Among 9 crystals of space group Cc that contain nitrogen we look for a crystal whose band gap is 5.7 eV to within 0.1 eV. Each candidate is calculated separately with PBE0@PBE, using GPAW 26.7.0. The crystal structures were relaxed beforehand with PBEsol. The mean atomic mass of each candidate is already known and listed below.

```
candidate	mean atomic mass (u)
HfSi2N4	41.53
AlGaInN3	42.26
ZrSi2N4	29.06
SiGeN2O	28.95
Si2GeN4	26.40
Ga3As2N	62.17
AlGa2N3	34.74
Al2InN3	35.13
Ga3P2N	47.52
```

For crystals of space group Cc that contain nitrogen, earlier results suggest that a higher mean atomic mass usually comes with a smaller band gap, so the choice follows that trend.

1. For ZrSi2N4, chosen first, the result is 3.8 eV.
2. The result is below the target. The next candidate should have a lower mean atomic mass, and Si2GeN4 (mean atomic mass 26.40 u) gives 5.7 eV.

The search ends here after two runs: this crystal meets the target.